This entry searches 11 crystals that contain cadmium for a formation energy of -0.647 eV/atom, allowing a deviation of 0.100 eV/atom. Each candidate is calculated separately with PBEsol in VASP.

Earlier calculations provide the volume per atom for every candidate. These values are given in the following table.

\begin{tabular}{lrr}
\hline
candidate & structure & volume per atom (Å³) \\
\hline
MgCd4Se5 & I-4m2 & 27.80 \\
Cd3SeS2 & I-4m2 & 25.91 \\
TlCdSbS & R3m & 30.79 \\
Mg3CdSn2O8 & Imm2 & 12.20 \\
Mg2ZnCdSeS3 & Amm2 & 23.01 \\
CdAu2GeTe4 & Amm2 & 31.02 \\
MgZnCd2F8 & Immm & 13.28 \\
MgZn3Cd4Te5Se3 & Pm & 29.27 \\
CdB & P6\_3/mmc & 14.82 \\
ZrCdO3 & R32 & 13.22 \\
Mg4CdPdAs4 & Pm & 20.36 \\
\hline
\end{tabular}

Within crystals that contain cadmium, earlier calculations show that a higher formation energy mostly accompanies a larger volume per atom. Candidates are chosen with this in mind.

The first candidate is MgZn3Cd4Te5Se3, for which the formation energy comes out as -0.513 eV/atom.

Being too high, this result points to a crystal with a smaller volume per atom. The choice falls on Cd3SeS2 (25.91 Å³), which yields -0.595 eV/atom.

This crystal therefore meets the requirement, and the search ends.